The question here is which of 12 crystals that contain antimony has a mean nearest-neighbour distance of 2.3215 Å, within 0.0300 Å. The mean nearest-neighbour distance is calculated one candidate at a time with MACE-MPA-0 in MACE.

For every candidate, the mean atomic mass is already available, as shown below.

```
candidate            mean atomic mass (u)
CuGeSbSe (R3m)                         84
AlB2Sb2P (P3m1)                        54
Lu4CoNiPt2Sb4 (R3m)                   141
SrCu2Sb2 (P-4m2)                       92
InAuSb2 (C2/m)                        139
LiTlSnSb2 (P-4m2)                     115
Ca4SbPO (Cmcm)                         47
BiSbO3 (R-3)                           76
PbSb2As2O9 (I4/mmm)                    53
Cd7Sb (P4/mmm)                        114
Hg2SbBr (P3m1)                        151
Ga2SbP (P3m1)                          73
```

Among crystals that contain antimony, a higher mean atomic mass has mostly been found together with a larger mean nearest-neighbour distance in earlier results, so this helped decide which candidate to try next. Starting with SrCu2Sb2, the mean nearest-neighbour distance comes out as 2.7690 Å. This is too high, so the next candidate has a lower mean atomic mass: PbSb2As2O9, with 53 u. It gives 2.0142 Å. The last two results give a straight line. The target lies at a mean atomic mass of about 69 u. Of the candidates left, Ga2SbP is closest (73 u). It gives 2.4617 Å. The result lies above the target, so AlB2Sb2P is tried next, as its mean atomic mass is lower (54 u). It gives 2.3032 Å. This is within the tolerance of the target, so this crystal is the one that was looked for.